We seek the share of Ca replaced by Cd at which CaF2 (fluorite) attains a volume per atom of 13.274 Å³, within 0.010 Å³, using PBEsol calculations in the unnamed plane-wave code. Calculations are, however, available only at 0, 25, 50, 75 and 100 %, so the answer must be drawn from these settings alone.

The calculation at 75 % returns 13.084 Å³. The result lies below the target, but one run cannot indicate the direction to move. A second run at 25 % gives 13.220 Å³. Drawing a straight line through the two most recent results, one expects the target at roughly 5 %. At 0 %, the nearest available setting, the value is 13.272 Å³. As this is within the tolerance of the target, the search is complete, having required three runs in all.